This section follows a search for the strain along [001] under uniaxial stress that brings the Fermi velocity of Al2NiCu (P4/mmm) to 9.23 ×10⁵ m/s, with a tolerance of 0.01 ×10⁵ m/s, based on PBEsol runs in the unnamed plane-wave code. Runs are available at 0, +1, +2 and +3 % and at no other settings, which means the setting in question can only be one of these.

At 0 %, the first value obtained is 9.28 ×10⁵ m/s.

With the first run placed at an extreme setting and its result too high, the remaining choices all lay on one side of it. The search therefore continued with +1 %, and the result there was 9.23 ×10⁵ m/s. That is close enough to 9.23 ×10⁵ m/s to fall within the tolerance, and no further runs were needed.